The aim is to find the thickness of a film with (11-20) faces at which HfB2 (P6/mmm) has a work function of 4.47 eV, within 0.01 eV. The work function is calculated with PBEsol in the unnamed plane-wave code. Only the settings 6.3, 7.8, 9.4 and 10.9 Å are accessible to the calculations.

At 6.3 Å, the first calculation yields 4.29 eV. The first run used the outermost setting and gave a value that is too low. Only settings on one side remain, so the next run uses 7.8 Å. It gives 4.32 eV. The previous step went the right way but fell short. At 10.9 Å, further along, the result is 4.47 eV. Result 4.47 eV at 10.9 Å satisfies the target. The search ends after three runs.